This record covers a search among 11 crystals that contain lithium for a density of 4.709 g/cm³ within 0.100 g/cm³. The density of each candidate was calculated individually, using SevenNet-l3i5 in SevenNet. For all candidates, the mean atomic mass was available beforehand, as listed below.

```
candidate	mean atomic mass (u)
Li2Nb2Se3O3 (R3)	48.46
NaLi2F3 (P2/m)	15.64
Li3Ag (Fm-3m)	32.17
Li7InO4 (Pmmm)	18.95
Li3SbTe3S (R3m)	69.68
LiSbO2 (C2/c)	40.17
LiGa2Ru (Heusler)	61.86
CsLiCrO4 (F-43m)	36.55
LiReO4 (Fd-3m)	42.86
Li6TaNbO16 (C2)	23.81
LiLaRu2O6 (P4/mmm)	44.40
```

The candidates were ordered using a trend found in earlier results for crystals that contain lithium: those with a higher mean atomic mass mostly had a higher density.

CsLiCrO4 was calculated first. Its density came out at 2.968 g/cm³.

With the result too low, the search moved to a higher mean atomic mass: LiGa2Ru (61.86 u), which gave 7.332 g/cm³.

A straight-line estimate through the two latest results pointed to a mean atomic mass near 46.65 u. Among the candidates left, Li2Nb2Se3O3 (48.46 u) was closest. Its result was 4.774 g/cm³.

This crystal satisfied the criterion, and the search was closed.